# Finding the biaxial strain in the (001) plane at which GaB2PN2 (I-4m2) reaches a given mean nearest-neighbour distance

In this exercise we look for the biaxial strain in the (001) plane at which GaB2PN2 (I-4m2) has a mean nearest-neighbour distance of 1.797 Å, within 0.002 Å. The calculations are done with PBEsol in VASP. We are restricted to the settings 0, +1.2, +2.4 and +3.6 %, and no other runs can be performed.

Starting at 0 %, we find 1.772 Å. At this stage the value is too low. It is known that stretching a crystal usually moves its atoms apart, and so the setting +2.4 % should bring the value closer to the target. The run gives 1.797 Å. That is close enough to 1.797 Å to meet the tolerance, and the search is therefore finished.